The question was at which biaxial strain in the (0001) plane the band gap of Ga5As2P3 (R3m) would be 0.73 eV, with a tolerance of 0.02 eV. It was answered by runs with PBE in the unnamed plane-wave code. Only the settings -1.2, 0, +1.2 and +2.4 % were open to calculation.

A first calculation at 0 % yielded 0.85 eV. With the result too high and no direction yet known, the next run was placed at -1.2 %. It gave 0.94 eV. A straight line through the last two runs reached the target at about +1.6 %. The nearest available setting, +1.2 %, gave 0.74 eV. This was within the tolerance, and the search ended.